# Finding the biaxial strain in the (0001) plane that gives GeO2 (P3_121) a desired birefringence

For GeO2 (P3_121), the biaxial strain in the (0001) plane is sought at which its birefringence comes to 0.0215, within 0.0020, by means of r2SCAN+D3(BJ) calculations performed with the unnamed code. Calculations are available only at -3, -1.5, 0, +1.5 and +3 %, so the answer can be given only in terms of these settings.

The search begins at 0 %, where the calculation yields 0.0295. Since the result is too high and the direction of change is not yet known, a second run is carried out at -3 %, which yields 0.0463. A straight line through the last two runs reaches the target at about +1.4 %. The nearest available setting is +1.5 %, which gives 0.0207. This falls within the tolerance around the target of 0.0215, so the search closes after three runs.